**Looking through crystals of space group R-3m for a suitable minimum direct gap**

Using VASP with LAK, the minimum direct gap is calculated for one candidate at a time, to find which of 14 crystals of space group R-3m has a value of 2.883 eV, within 0.200 eV. For the relaxation of the crystal structures, PBEsol was used, a different method from the one behind these values.

Before the search starts, the mean atomic mass of each candidate is known. The values are given below.

\begin{tabular}{lr}
\hline
candidate & mean atomic mass (u) \\
\hline
ScTlSe2 & 101.82 \\
KLiI2O8 & 35.65 \\
Sc3GaN4 & 32.58 \\
Al4GaN5 & 24.77 \\
AlGa2In2N5 & 46.61 \\
CuAgCl2 & 60.58 \\
LiAgH2 & 29.21 \\
Ca2SbI & 82.20 \\
SnPb4Se5 & 134.24 \\
Al4C3 & 20.57 \\
AgAuCl2 & 93.94 \\
LaAgO2 & 69.69 \\
NaBiS2 & 74.02 \\
KScO2 & 29.01 \\
\hline
\end{tabular}

Among crystals of space group R-3m, the minimum direct gap has mostly been found to decrease as the mean atomic mass becomes higher in earlier results, so this helped decide which candidate to try next.

The search starts with AgAuCl2, which gives 0.471 eV.

Since the result is below the target, a crystal with a lower mean atomic mass is chosen next. This is KLiI2O8, whose mean atomic mass is 35.65 u, and it gives 2.808 eV.

Since this lies within the tolerance, this crystal is the one being searched for.